We searched for the strain along [001] under uniaxial stress that brought the uniaxial stress of HfNb2MoN4 (Cm) to 6.4 GPa, within 0.7 GPa, using PBE calculations performed with VASP. The grid of settings comprised -1.5, -0.75, +0.75 and +1.5 % only.

A first calculation was made at +0.75 % and gave 3.2 GPa.

The result was too low. It is known that more stretching needs more tensile stress. The search therefore moved to +1.5 %, and this run gave 6.4 GPa.

The result met the target of 6.4 GPa within the tolerance, so no further runs were made.